A prescribed density for Y2GaIn2As (Amm2) and the pressure required to reach it

It is asked at which pressure the density of Y2GaIn2As (Amm2) reaches 6.540 g/cm³, within 0.010 g/cm³. The question is answered by calculations with PBE in GPAW. The settings open to calculation are restricted to 0, 0.5, 1 and 1.5 GPa.

The starting point is 1.5 GPa, for which 6.664 g/cm³ is found. The value obtained so far is too high. Since pressure raises the density, the next run is made at 0.5 GPa, which gives 6.564 g/cm³. A further step in the same direction is needed, and the run at 0 GPa gives 6.512 g/cm³. Between 0 GPa and 0.5 GPa, which are adjacent among the available settings, the result passes through the target of 6.540 g/cm³. Neither setting, however, gives a value within the tolerance. The nearest value, 6.564 g/cm³, is found at 0.5 GPa, and a straight line between the two results meets the target at about 0.27 GPa.